### Reaching a target strain normal to the plane in GaSe (P-6m2) by adjusting the biaxial strain in the (11-20) plane

We want to find the biaxial strain in the (11-20) plane at which GaSe (P-6m2) has a strain normal to the plane of -0.7 %, give or take 0.1 %. To find it, we run rev-vdW-DF2 calculations in VASP. The available settings are limited to -2, -1, +1 and +2 %.

Starting at -2 %, the result is 0.9 %.

Our current value is too high, and a crystal that is stretched in a plane usually gets thinner across it. The search therefore moves to -1 %, which gives 0.4 %.

A linear estimate from the last two runs points to about +1.2 %. The nearest setting we can use is +1 %, and it gives -0.3 %.

A straight line through the last two runs reaches the target at about +2.1 %. The nearest setting available is +2 %, which gives -0.6 %.

The result is close enough to the target, so we are done after four runs.